For Si4GeSn3 (P3m1), I want the biaxial strain in the (0001) plane that puts the volume per atom at 25.36 Å³, within 0.06 Å³. The runs use N12 in VASP 6.6.1. Only the settings -1.6, -0.8, 0, +0.8 and +1.6 % can be calculated here.

The run at 0 % comes first and gives 25.06 Å³. So far the result is too low, and stretching a crystal usually gives it more volume. I therefore tried +1.6 % next and got 25.71 Å³. A linear estimate from the last two runs puts the target near +0.74 %, so I run at +0.8 %, the closest available setting. It gives 25.38 Å³. This falls within the tolerance, so I ended the search.

All runs mentioned so far are summarized below, in the order they were done.

| strain (%) | volume per atom (Å³) |
|---|---|
| 0 | 25.06 |
| 1.6 | 25.71 |
| 0.8 | 25.38 |